# Which share of Sn replaced by Si gives Sn (I4_1/amd) the wanted density of states near the Fermi level

The question here is which share of Sn replaced by Si brings the density of states near the Fermi level of Sn (I4_1/amd) to 0.426 states/eV per atom, within 0.006 states/eV per atom. I ran PBEsol in VASP to find it. The crystal structures were relaxed beforehand with PBE, not with the method used here. The available runs cover 0, 12.5, 50, 75 and 100 % and nothing in between.

Starting at 0 %, I obtain 0.477 states/eV per atom.

My first run used a setting at one end of the available range, and the value came out too high. That left only the settings on one side. I ran 12.5 % next, and it gave 0.460 states/eV per atom.

The linear estimate from the last two points is 38 %. I take 50 % as the nearest available setting. It gives 0.425 states/eV per atom.

This lies close enough to the target of 0.426 states/eV per atom, and I stopped after three runs.